Question: which of 13 crystals of space group Imm2 has a Debye temperature of 328.87 K, within 7.00 K? We calculate the Debye temperature one candidate at a time, using SevenNet-0 in SevenNet.

For each candidate, the volume per atom is known from earlier calculations. The table lists these values.

| candidate | volume per atom (Å³) |
|---|---|
| SiGe | 22.0 |
| VMo3Si4Ge4 | 14.3 |
| MgCo2O3 | 12.3 |
| TiTaMo2 | 16.5 |
| TaNbAsP | 17.0 |
| Al2In3As5 | 27.0 |
| Al4BSb2As3 | 23.3 |
| GaIn4As4P | 27.6 |
| Hf2Ti2NbC5 | 11.4 |
| Ta3AsP2 | 16.6 |
| GaInCu2O4 | 12.8 |
| AlGa3InSb5 | 31.4 |
| Li4Ag4SO3 | 16.2 |

Earlier results for crystals of space group Imm2 show a trend. Those with a larger volume per atom mostly have a lower Debye temperature. We use this to guide the choice.

First up is Al4BSb2As3, with a Debye temperature of 305.33 K.

This is too low. So we pick a crystal with a smaller volume per atom: TaNbAsP, at 17.0 Å³. It gives 332.26 K.

The result is close enough to the target. So this crystal is the one we wanted.